Using PBEsol in VASP, candidates from 9 films that contain scandium are calculated one after another until one has a density of states near the Fermi level of 0.71 states/eV per atom, within 0.03 states/eV per atom. Earlier calculations give the following mean nearest-neighbour distance for the candidates.

| candidate | crystal structure | film | mean nearest-neighbour distance (Å) |
|---|---|---|---|
| Sc9InCd2(111) | – | 8 Å, Cd at the surface | 3.0867 |
| Sc2InNiPd(100) | – | 7 Å, Pd at the surface | 2.6100 |
| Sc3Ti2N5(001) | – | 11 Å, Ti at the surface | 2.0843 |
| ScAlCdAg(110) | F-43m | 9.4 Å | 2.8340 |
| LuScZnPt(110) | – | 9 Å, Lu at the surface | 2.7683 |
| ScS(110) | rock salt | 14.6 Å | 2.5379 |
| Mg2Sc(10-10) | P6_3/mmc | 8.3 Å | 3.1340 |
| YSc2N3(10-10) | P-3m1 | 5.6 Å | 2.0214 |
| LiScAg2(110) | – | 10 Å, Li at the surface | 2.7919 |

Guide for films that contain scandium, from earlier results: a larger mean nearest-neighbour distance mostly comes with a higher density of states near the Fermi level. For Mg2Sc(10-10), the first candidate, the result is 1.24 states/eV per atom. Above the target. A smaller mean nearest-neighbour distance is tried with Sc2InNiPd(100) (2.6100 Å), which gives 0.70 states/eV per atom. This is the crystal the search was for, and no further candidate is checked.